Target: a shear modulus of 24.6 GPa, with a tolerance of 0.8 GPa, from a pool of 10 crystals that contain bromine. We calculate candidates one by one with SevenNet-0+D3(BJ) in SevenNet. The table shows the volume per atom of every candidate, taken from earlier calculations.

| candidate | structure | volume per atom (Å³) |
|---|---|---|
| Sc2I3Br3 | R3 | 34.407 |
| Sc2H3Br3 | R32 | 16.473 |
| ZnCdBr4 | C2/m | 27.300 |
| HfTiBrN2Cl | Pm | 18.569 |
| LiInBr4 | Cmmm | 28.097 |
| TaSbBr8 | P2/m | 31.408 |
| C5Br4 | P2_1/c | 21.504 |
| MgGeBr6 | R3 | 29.430 |
| Bi4BrCl3O4 | Amm2 | 19.123 |
| GaSBr | Pmmn | 23.468 |

Among crystals that contain bromine, a larger volume per atom has mostly gone with a lower shear modulus in earlier results. That guides which candidate we try.

Starting with GaSBr, we get 16.4 GPa. Since that is too low, we choose HfTiBrN2Cl, with a smaller volume per atom of 18.569 Å³, and obtain 24.8 GPa. The search stops with this crystal, since it is the one we were looking for.